# Adjusting pressure to reach a target mean nearest-neighbour distance in Ti2TaCu3 (P3m1)

A series of PBEsol calculations in VASP 6.6.1 was undertaken to establish the pressure at which the mean nearest-neighbour distance of Ti2TaCu3 (P3m1) lies within 0.0040 Å of 2.6230 Å. Only the settings 0, 5, 10 and 15 GPa are open to calculation in the present work.

The initial run was made at 0 GPa and produced 2.6493 Å. Because pressure usually brings the atoms closer together, a value that is too high indicates which side of the range to pursue. The run at 5 GPa was chosen on that basis and yields 2.6216 Å. This lies within the tolerance of the target, and the search is concluded after two runs. Between the runs, an interpolation places the exact value of 2.6230 Å at about 4.75 GPa.